**Search for a target longitudinal speed of sound among crystals of space group I-42d**

The aim is to find, among 8 crystals of space group I-42d, one with a longitudinal speed of sound of 4.0 km/s within 0.1 km/s. Candidates are calculated one after the other with HSE06 in the unnamed plane-wave code. Each candidate's mean atomic mass is known beforehand and is given here.

| candidate | mean atomic mass (u) |
|---|---|
| GeO2 | 35 |
| CO2 | 15 |
| LiGaSe2 | 59 |
| Ga2SiS | 50 |
| SiO2 | 20 |
| AgAsN2 | 53 |
| MgHgTe2 | 120 |
| SnO2 | 50 |

Among crystals of space group I-42d, a higher mean atomic mass has mostly gone with a lower longitudinal speed of sound in earlier results, and the search uses this as a guide.

A first calculation for CO2 gives 10.4 km/s. The value is too high, so we turn to LiGaSe2, whose mean atomic mass is higher at 59 u. Its result is 4.0 km/s. This crystal meets the target of 4.0 km/s within the tolerance, and the search stops.